Which of the crystals that contain phosphorus reaches a target density of states near the Fermi level

The aim is to find, among 12 crystals that contain phosphorus, a crystal with a density of states near the Fermi level of 0.132 states/eV per atom within 0.020 states/eV per atom. Candidates are calculated one after another with r2SCAN+D3(BJ) in VASP. Before these calculations, all structures were relaxed with PBE+D3(BJ).

Each candidate is listed here with its mean atomic mass, which needs no new calculation.

| candidate | mean atomic mass (u) |
|---|---|
| Ag2PH2Cl (Amm2) | 47.36 |
| Al2B2PN3 (P3m1) | 18.57 |
| GaAlP2 (P-3m1) | 39.66 |
| AlInP2 (P-3m1) | 50.94 |
| Al2GaPN4 (Pmm2) | 26.34 |
| AlGaP2N4 (Pmm2) | 26.84 |
| MgCuPI (R3m) | 61.43 |
| AlBP2 (P-3m1) | 24.93 |
| BPTe4 (I222) | 92.03 |
| GaB3P2N2 (Cm) | 24.01 |
| Li2PH2Cl (Amm2) | 13.72 |
| LiDyPCl (R3m) | 58.97 |

Within crystals that contain phosphorus, those with a higher mean atomic mass have mostly shown a higher density of states near the Fermi level in earlier results, and this guides the search. Calculating BPTe4 first gives a density of states near the Fermi level of 0.233 states/eV per atom. The result lies above the target. The next candidate therefore has a lower mean atomic mass: MgCuPI, at 61.43 u, which gives 0.499 states/eV per atom. The rule of thumb did not hold for MgCuPI, whose result lies further from the target. The mean atomic mass alone does not decide the outcome, and the search continues. To bring the value down, the search moves to a lower mean atomic mass. With 24.01 u, GaB3P2N2 is chosen, and it gives 0.142 states/eV per atom. With this result, the search has found its crystal after three runs.